A search of crystals that contain lutetium for a target band gap

We wish to identify which of 13 crystals that contain lutetium comes within 0.20 eV of a band gap of 3.63 eV. Each candidate is calculated separately in CP2K with PBE. We start from earlier calculations, which provide the formation energy of each candidate. The following table summarizes them.

\begin{tabular}{lrr}
\hline
candidate & structure & formation energy (eV/atom) \\
\hline
Lu2Sc2AsP3 & I4/mmm & -1.533 \\
LuYGa2O6 & I-42m & -2.512 \\
LuAlO3 & Cm & -3.167 \\
LuYBiP & R3m & -1.201 \\
Lu2InSbO6 & R3 & -2.324 \\
LuYBiAs & R3m & -1.156 \\
LuMn4Al8 & I4/mmm & -0.321 \\
LuYSc2O6 & P4/mmm & -2.999 \\
LuYIr6C4 & P6/mmm & 0.131 \\
LuTaO4 & I4\_1/amd & -3.172 \\
LuNbO4 & I4\_1/amd & -3.040 \\
LuCo3P2 & P6/mmm & -0.745 \\
Lu2InN3 & Immm & -1.123 \\
\hline
\end{tabular}

For crystals that contain lutetium, earlier results suggest a simple rule: where the formation energy is higher, the band gap is mostly smaller. We let this rule guide the search.

We begin with LuYBiAs. Its band gap comes out as 0.00 eV.

The result falls short of the target. Following the rule of thumb, we move to a lower formation energy and calculate LuTaO4, whose formation energy is −3.172 eV/atom. The result is 4.29 eV.

From a straight line through the last two results we estimate a formation energy of about −2.862 eV/atom. The best match among the remaining crystals is LuYSc2O6 (−2.999 eV/atom), for which we find 2.47 eV.

The result lies below the target. We therefore turn to LuAlO3, which has a lower formation energy of −3.167 eV/atom, and obtain 3.54 eV.

This crystal therefore meets the target of 3.63 eV, and the search is complete. It took four runs.